This section searches for the biaxial strain in its plane at which Hf2TiS6 (single layer) has a mean nearest-neighbour distance of 2.4643 Å, within 0.0010 Å. The runs use PBEsol in GPAW 26.7.0. The data set covers -1.5, -0.75, 0, +0.75 and +1.5 % and no intermediate settings.

At 0 %, the starting run gives 2.4669 Å.

So far the result is too high, and stretching a crystal usually moves its atoms apart. This points to −0.75 % as the next setting. It gives 2.4616 Å.

Between −0.75 % and 0 %, two neighbouring settings, the results bracket 2.4643 Å, but neither is within the tolerance. 0 % is the nearer of the pair and gives 2.4669 Å. Drawing a straight line between the two results suggests that the target would be reached at about −0.37 %.